Maximum zone-centre phonon frequency without LO shift of HgCdTe2 (P3m1) as a function of pressure

The question is this. At what pressure does the maximum zone-centre phonon frequency without LO shift of HgCdTe2 (P3m1) reach 166.0 cm⁻¹, within 1.0 cm⁻¹? We answer it with PBEsol calculations in VASP. The available settings are 0, 1, 2 and 4 GPa. No others can be run.

To begin, we take 0 GPa. This yields 143.2 cm⁻¹. Starting at an extreme setting gave a value that was too low. Only one direction is now open. The next run uses 2 GPa and returns 155.8 cm⁻¹. On a straight line through the last two results, the target lies at about 3.6 GPa. At 4 GPa, the nearest available setting, we get 166.5 cm⁻¹. The result falls within the tolerance. No further runs are needed.